We search 9 crystals of space group R3 for a minimum direct gap of 0.4 eV, within 0.1 eV, calculating one candidate after another with r2SCAN in GPAW. The crystal structures were relaxed beforehand with PBE, a different method from the one used here.

Here is the mean atomic mass of every candidate, which we know beforehand.

| candidate | mean atomic mass (u) |
|---|---|
| Al5GaN6 | 24 |
| NaH6SO6F | 12 |
| AlBi3O6 | 75 |
| CaSc2SnO6 | 34 |
| Mg2SiSnO6 | 29 |
| ScAlGa2O6 | 31 |
| LuAl2GaO6 | 39 |
| La2LuAlO6 | 58 |
| Ru4SiGe3 | 81 |

For crystals of space group R3, earlier results point to a pattern: when the mean atomic mass is higher, the minimum direct gap is mostly smaller. We choose candidates with that in mind.

The first calculation, for LuAl2GaO6, gives a minimum direct gap of 4.4 eV.

That is too high, so the next pick has a higher mean atomic mass: AlBi3O6, at 75 u. It gives 2.8 eV.

Too high. We move to a higher mean atomic mass and take Ru4SiGe3, with 81 u, which gives 0.3 eV.

This is the crystal we were after, found after three runs.